Among 10 crystals of space group I-4m2, a crystal is sought whose band gap is 1.604 eV, within 0.060 eV. Each candidate is calculated in turn with r2SCAN, using GPAW 26.7.0. The structures used were those relaxed previously with PBE, a separate method. The following table lists the mean atomic mass of each candidate, which is already known.

| candidate | mean atomic mass (u) |
|---|---|
| Al2GaAs3 | 58.08 |
| CaFeCoSb2 | 79.68 |
| Cd2HgTe2Se | 126.60 |
| TiNbO4 | 34.13 |
| ZrNiMoSi2 | 60.41 |
| GeSnO4 | 42.56 |
| YNbSi2O8 | 30.50 |
| ZrNiRuSi2 | 61.43 |
| TiSnS4 | 49.14 |
| CaFeCoAs2 | 60.94 |

Within crystals of space group I-4m2, earlier data show that crystals with a higher mean atomic mass mostly have a smaller band gap. This is used to direct the search. Starting with CaFeCoAs2, the result is 0.000 eV. The value lies below the target. The next candidate has a lower mean atomic mass: YNbSi2O8, at 30.50 u, which gives 3.010 eV. Drawing a straight line through the two latest results gives a mean atomic mass of about 44.72 u. GeSnO4, with 42.56 u, is closest among those left and yields 1.568 eV. With the target at 1.604 eV, this result is close enough, and the search concludes with this crystal.